We ask at which biaxial strain in the (0001) plane the minimum direct gap of Sc2GaN3 (P-3m1) reaches 3.02 eV, within 0.01 eV, and answer with HSE06 calculations in VASP. The structures come from a prior relaxation with PBE. Runs are available at -2.25, -1.5, -0.75 and 0 % and at no other setting.

The search begins at -1.5 %, which gives 3.09 eV. The value lies above the target. With only one run, the direction is unclear, so a second run at 0 % follows and gives 3.22 eV.

The last two runs define a straight line that hits the target at about -2.31 %. We calculate at the nearest available setting, -2.25 %, which gives 3.02 eV. This falls inside the tolerance, and no further run is needed.